### Finding the biaxial strain in the (0001) plane that gives ZnSiN2 (R3m) a chosen density

Runs with PBE in VASP are used to find the biaxial strain in the (0001) plane that brings the density of ZnSiN2 (R3m) to 4.676 g/cm³, within 0.005 g/cm³. Calculations are available only at 0, +0.5, +1 and +1.5 %.

The first run, at +1.5 %, gives 4.573 g/cm³. The value so far is too low. Since stretching a crystal usually lowers its density, the next setting is +0.5 %, which gives 4.642 g/cm³. A straight line through the last two runs reaches the target at about +0.01 %. The nearest available setting, 0 %, gives 4.678 g/cm³. That is close enough to 4.676 g/cm³. The search needed three runs in all.